# Searching among crystals that contain oxygen for a given Debye temperature

The question is which of 12 crystals that contain oxygen has a Debye temperature of 292 K to within 10 K. The Debye temperature is obtained candidate by candidate from SevenNet-0 calculations in SevenNet. For each candidate, the mean atomic mass is known in advance, as the following table shows.

| candidate | structure | mean atomic mass (u) |
|---|---|---|
| Na3Ti2CoO6 | C2/m | 26.6 |
| KNaGa2O4 | P-1 | 33.2 |
| YScGa2O6 | P-3m1 | 36.9 |
| ZnGa2O4 | spinel | 38.4 |
| ScAlO3 | R3 | 24.0 |
| Mg2ZrTiO6 | R3 | 28.4 |
| CsKZnS2O6 | R3m | 36.1 |
| BaSrIrO4 | I4mm | 68.7 |
| TiSiO4 | C222_1 | 23.3 |
| TaV2MoO8 | Cm | 42.2 |
| Na2NbSbO6 | R-3 | 35.7 |
| ZrHfS3O | Amm2 | 63.6 |

For crystals that contain oxygen, earlier results indicate that the mean atomic mass and the Debye temperature mostly move in opposite directions, with a higher mean atomic mass going with a lower Debye temperature. We let this guide the search.

The search starts with Mg2ZrTiO6, for which the result is 585 K. That is too high, so the next candidate should have a higher mean atomic mass: ZrHfS3O, with 63.6 u, which gives 340 K. The value is too high. A higher mean atomic mass should help, so we take BaSrIrO4, whose mean atomic mass is 68.7 u, and obtain 298 K. We have therefore found the crystal in question and can stop here.